The question here is which of 11 crystals that contain nickel has a transverse speed of sound of 3.174 km/s, within 0.040 km/s. The transverse speed of sound is calculated one candidate at a time with MACE-MPA-0 in MACE.

The following table gives the mean atomic mass of all candidates, which is known beforehand.

| candidate | structure | mean atomic mass (u) |
|---|---|---|
| MnFeNi5Pd | Immm | 64 |
| Co4Ni5Mo3 | P4/mmm | 68 |
| CoNi3Si3Ge | Pm | 49 |
| LiZr2InNi | Cmmm | 73 |
| Ni7Pd | P2/m | 65 |
| Ni3Cu3Sn2 | Pmm2 | 76 |
| CoNiCu2 | Pmm2 | 61 |
| TiAlNi4 | F-43m | 52 |
| YNiBi | half-Heusler | 119 |
| Co2NiRuSi8 | R3m | 42 |
| CoNiCu2 | R-3m | 61 |

For crystals that contain nickel, previous calculations suggest that a higher mean atomic mass usually goes together with a smaller value of the transverse speed of sound. The search made use of this trend. The first calculation is for CoNi3Si3Ge and gives 3.328 km/s. The value is too high. The next choice is therefore CoNiCu2 (Pmm2), which has a higher mean atomic mass of 61 u, and its result is 2.808 km/s. A linear estimate points to a mean atomic mass of about 53 u. Among the remaining crystals, TiAlNi4 is closest (52 u). For it, 3.151 km/s is found. With this value inside the tolerance, this crystal is the one that was looked for.